### Finding the biaxial strain in the (001) plane that gives Ba2ZrTiO6 (P4/mmm) a chosen density

Our question: at what biaxial strain in the (001) plane does the density of Ba2ZrTiO6 (P4/mmm) reach 5.906 g/cm³, within 0.010 g/cm³? We answer it with PBE calculations in VASP. Runs are possible at -1, 0, +1 and +2 %, and at no other setting.

Run one, at 0 %, gives 5.986 g/cm³. Physics tells us that stretching a crystal usually lowers its density. The value is too high, so we step to +1 %. The result is 5.905 g/cm³.

This is close enough to the target of 5.906 g/cm³. We stop here. For the exact target of 5.906 g/cm³, interpolation between the runs gives about +0.99 %.